**Adjusting thickness of a hydrogen-capped film with (110) faces to reach a target ionisation energy for Ge (diamond)**

The aim is to find the thickness of a hydrogen-capped film with (110) faces at which the ionisation energy of Ge (diamond) reaches 4.803 eV, within 0.030 eV. This is determined with rSCAN calculations in GPAW. The calculations used crystal structures relaxed with PBEsol. Runs are available at 4, 6, 8 and 10 Å and at no intermediate or further settings.

Starting at 8 Å, the calculated value is 4.651 eV. Too low a value was obtained. With only one run the direction is unknown, so a second one is done at 4 Å. It gives 5.122 eV. The results at 4 Å and 8 Å enclose the target. A run at 6 Å, which lies between these settings, gives 4.798 eV. This is sufficiently close to the target of 4.803 eV, so the search ends after three runs.

The following table gives every run described above, in the order performed.

```
thickness (Å)  ionisation energy (eV)
8                               4.651
4                               5.122
6                               4.798
```